**Pressure as a control on the minimum optical phonon frequency of MgSnN2 (P3m1)**

For MgSnN2 (P3m1), the question is which pressure yields a minimum optical phonon frequency of 113 cm⁻¹ within 2 cm⁻¹. Calculations with PBEsol, carried out in VASP, provide the answer. Calculations are available only at the following settings: 0, 5, 10 and 20 GPa.

The first run, at 0 GPa, gives 125 cm⁻¹. Starting from an end setting, the search obtained a value above the target, so only settings on the opposite side remain under consideration. Of these, 5 GPa is taken next and gives 122 cm⁻¹. The last two runs, joined by a straight line, point to roughly 20.0 GPa. At 20 GPa, the closest setting available, the value is 110 cm⁻¹. The runs at 5 GPa and 20 GPa enclose the target. A calculation at 10 GPa, between them, gives 119 cm⁻¹. No available setting meets the target of 113 cm⁻¹ within the tolerance. The results for the neighbouring settings 10 GPa and 20 GPa bracket it, but both miss. Of the two, 20 GPa comes closest, giving 110 cm⁻¹, and linear interpolation places the target at roughly 16.7 GPa.